Effective hole mass among crystals of four elements

We look for an effective hole mass of 1.58 mₑ, within 0.06 mₑ, among 11 crystals of four elements. Each candidate gets its own PBE calculation in VASP 6.6.1. For each candidate, the minimum direct gap is known from earlier calculations. The table shows these values.

```
candidate    structure  minimum direct gap (eV)
Al2Ga5InP8          Cm                     1.17
Sb2As2Te5Se         Pm                     0.38
AlGaSnO5          P2/m                     2.06
Mg2TiSiO6           R3                     3.42
YNbSi2O8           I-4                     2.74
LiYSeO            P3m1                     1.84
NaLi4Ag3S4       P-43m                     1.08
Mg6ZnCdO8         C2/m                     2.61
Sr2HfPbO6         P4/m                     1.56
HfTiSn2O6        Fm-3m                     1.82
CaHfAl2O6          R32                     3.86
```

Earlier results for crystals of four elements show that a larger minimum direct gap mostly goes with a larger effective hole mass. This guides the choice among these candidates.

For the first candidate, HfTiSn2O6, the effective hole mass is 0.38 mₑ. Too low. Next comes YNbSi2O8, whose minimum direct gap is larger at 2.74 eV. Its result is 1.59 mₑ. This is within the tolerance. The search is complete.